At which shear strain between [110] and [001] does the maximum zone-centre phonon frequency without LO shift of BN (zinc blende) reach 1076.98 cm⁻¹, within 2.00 cm⁻¹? To answer this, we ran PBEsol calculations in VASP. Keep in mind that results exist only at 0, +0.75, +1.5 and +2.25 %.

Starting at 0 %, we get 1047.27 cm⁻¹. At the end of the range, the first run gave a value that is too low. That leaves settings on one side only. Next is +1.5 %, which gives 1067.47 cm⁻¹. A linear estimate from the last two runs points to about +2.21 %. We use +2.25 %, the closest setting available, and get 1077.28 cm⁻¹. It is within the tolerance, so the search is done after three runs.

To keep track, the runs above are listed again in the table, in the same order in which they were made.

<table>
<tr><th>strain (%)</th><th>max. phonon at Γ, no LO shift (cm⁻¹)</th></tr>
<tr><td>0</td><td>1047.27</td></tr>
<tr><td>1.5</td><td>1067.47</td></tr>
<tr><td>2.25</td><td>1077.28</td></tr>
</table>